The aim was to find which of 11 crystals that contain oxygen has a band gap of 1.1 eV to within 0.2 eV. Candidates were calculated one after another with GPAW at the r2SCAN level. Values of the mean nearest-neighbour distance are available from earlier calculations for all candidates and are collected in the following table.

| candidate | mean nearest-neighbour distance (Å) |
|---|---|
| RbO (rock salt) | 2.84 |
| CdHClO (P6_3mc) | 1.73 |
| LaScAl2O6 (P-3m1) | 1.93 |
| MgTiO3 (cubic perovskite) | 2.06 |
| Hf2SiSnO8 (Pm) | 1.95 |
| BaCO3 (R3m) | 1.58 |
| HfGeSO2 (P4/mmm) | 2.29 |
| LiInO2 (P-6m2) | 2.09 |
| MnGa2O4 (spinel) | 2.01 |
| ZnCdCu2O4 (Pm) | 1.97 |
| TiGeO3 (cubic perovskite) | 2.09 |

Earlier results for crystals that contain oxygen show that those with a larger mean nearest-neighbour distance mostly have a smaller band gap. This trend was used to guide the choice of candidates.

A value of 2.5 eV was obtained for the first candidate, MgTiO3. This result is too high, so a crystal with a larger mean nearest-neighbour distance was chosen next: HfGeSO2, whose mean nearest-neighbour distance is 2.29 Å. It gave 0.8 eV. A crystal with a smaller mean nearest-neighbour distance was required, since the result was too low. For LiInO2, with 2.09 Å, the calculation yielded 1.1 eV. This crystal matches the target of 1.1 eV within the tolerance and was accordingly taken as the result of the search.